Matching a required formation energy among crystals that contain tantalum

Among 9 crystals that contain tantalum, one with a formation energy of -3.1079 eV/atom to within 0.0600 eV/atom is sought. Each candidate in turn is calculated with PBE in CP2K. Below, each candidate is listed with its mean atomic mass, which is already known.

| candidate | structure | mean atomic mass (u) |
|---|---|---|
| Ta4Ge3 | R3m | 134.5 |
| CaTaPd4P4 | C2/m | 77.1 |
| Li2TaNbSe6 | R-3 | 76.2 |
| TaZn2 | P6_3/mmc | 103.9 |
| Ta3NbCN3 | Cm | 86.2 |
| Cs4TaBiCl12 | P-3m1 | 74.8 |
| Ta2NbCN2 | P3m1 | 82.5 |
| TiTaB2 | R-3m | 62.6 |
| LuTa2AlO8 | P2 | 57.7 |

Since earlier results for crystals that contain tantalum mostly pair a higher mean atomic mass with a higher formation energy, the candidates are chosen accordingly. The search starts with Ta2NbCN2, which gives -0.9465 eV/atom. This is too high, so a crystal with a lower mean atomic mass comes next: LuTa2AlO8, with a mean atomic mass of 57.7 u. It gives -3.0688 eV/atom. This crystal is therefore the one sought, and the search ends.